## Finding a target band gap among crystals that contain arsenic

Among 12 crystals that contain arsenic, one with a band gap of 1.13 eV (tolerance 0.06 eV) is wanted. Candidates are calculated singly with r2SCAN in the unnamed code. The formation energy of each candidate is known from earlier calculations:

```
candidate,structure,formation energy (eV/atom)
ZnInAsTe,R3m,-0.4687
Ga3InAs2N2,P3m1,-0.0669
Ca6Ag6SbAsP4,P-6,-0.8511
Ga4SbAsP2,Pm,-0.3661
Ba2ZnAsN,P2_1/m,-0.9406
Ga3SbAsP,P3m1,-0.3441
Mg2SiGeAs4,I-4,-0.3954
SrHg2AsP,P4mm,-0.3320
Al2In2SbAs5,R3m,-0.2670
Al3AsP2,P3m1,-0.7028
AlGa3SbAsP2,Amm2,-0.4450
Ga2In3As3P2,R3m,-0.3773
```

Among crystals that contain arsenic, a higher formation energy has mostly gone with a smaller band gap in earlier results. The search uses this to pick candidates.

1. First, Ga4SbAsP2 is calculated, giving a band gap of 0.33 eV.
2. Below the target, so the search turns to a lower formation energy. Al3AsP2, at -0.7028 eV/atom, yields 1.71 eV.
3. A straight line through the two latest results suggests a formation energy of about -0.5613 eV/atom. The next run is for ZnInAsTe, at -0.4687 eV/atom, and gives 0.62 eV.

Status: no hit. The results collected so far and the search rule narrow the formation energy of the wanted crystal to between -0.7028 eV/atom and -0.4687 eV/atom. None of the candidates not yet run lies inside this window. The closest value was 0.62 eV, for ZnInAsTe.